**Selecting from crystals that contain nickel by mean nearest-neighbour distance**

Among 11 crystals that contain nickel, we look for one with a mean nearest-neighbour distance of 2.441 Å, within 0.010 Å. Each candidate is calculated in turn, using SCAN in VASP.

The candidates and their known mean atomic masses are as follows.

\begin{tabular}{lrr}
\hline
candidate & structure & mean atomic mass (u) \\
\hline
TiNiSi4 & P2/c & 36.48 \\
CoNiCu & I4mm & 60.39 \\
NbNi6Mo & Pmm2 & 67.63 \\
CoNi6Pt & R-3m & 75.77 \\
NiPt & CsCl type & 126.89 \\
Ni2IrSi6 & P-3m1 & 53.12 \\
Hf2Al3Ni & R-3m & 82.77 \\
GaNi & CsCl type & 64.21 \\
ZnNi3N & Pm-3m & 51.09 \\
Co3NiSi8 & I4/mmm & 38.35 \\
Al2NiPt & P2\_1 & 76.93 \\
\hline
\end{tabular}

Earlier results for crystals that contain nickel show that those with a higher mean atomic mass mostly have a larger mean nearest-neighbour distance. This guides the choice of the next candidate.

For the first candidate, TiNiSi4, the calculation gives 2.389 Å.

The value is below the target, so we turn to a crystal with a higher mean atomic mass. For Co3NiSi8, at 38.35 u, the result is 2.295 Å.

This is a step in the wrong direction: Co3NiSi8 departs from the target despite the rule of thumb. So the mean atomic mass does not decide everything, and we carry on. To bring the value up, we pick CoNiCu, whose mean atomic mass of 60.39 u is higher. This yields 2.438 Å.

The search is therefore over: this crystal meets the requirement.